The aim here is to find the biaxial strain in the (0001) plane at which BaTiO3 (R3m) attains a band gap of 2.57 eV, to within 0.01 eV. The answer comes from calculations with PBE, run in VASP 6.6.1. Calculations are available only at the following settings: -2.4, -1.2, 0, +1.2 and +2.4 %.

An initial run is made at 0 %, and it gives 2.53 eV. The result is too low. To learn which way the value moves, a second calculation is made at −1.2 %, which returns 2.46 eV. A straight line through the last two runs reaches the target at about +0.7 %. The nearest available setting is +1.2 %, which gives 2.59 eV. Between the neighbouring settings 0 % and +1.2 %, the results straddle 2.57 eV, and neither is close enough to count as a success. Of the two, +1.2 % comes nearer, giving 2.59 eV. A linear estimate places the target at roughly +0.8 %.